Using PBEsol in VASP, I vary the shear strain between [001] and [010] until the band gap of Ba2TiPbO6 (Amm2) is 0.600 eV to within 0.006 eV. Runs are possible at 0, +2.25, +4.5 and +6.75 % and at no other setting.

First setting tried: 0 %. Result: 0.689 eV.

My starting point was already at the end of the range, and the result there was too high. That leaves only one direction to go, so the next run was +4.5 %, which gave 0.603 eV. This is within tolerance, so the search ends after two runs.